### Search over shear strain between [110] and [001] for a wanted minimum direct gap of AlP (zinc blende)

The question was at which shear strain between [110] and [001] the minimum direct gap of AlP (zinc blende) reaches 2.996 eV, within 0.006 eV. It was answered by calculations with PBEsol in FLEUR MaX-R8.1. No runs can be made at settings other than 0, +0.75, +1.5 and +2.25 %.

The search was started at 0 %, where 3.120 eV was obtained.

Since the first run already used an extreme setting and its value came out too high, the search could only continue in one direction. The next run was made at +0.75 %, which gave 3.086 eV.

A straight line through the last two runs reaches the target at about +2.74 %. The nearest available setting, +2.25 %, was run next and gave 2.997 eV.

The tolerance is met by this value, so the search was concluded.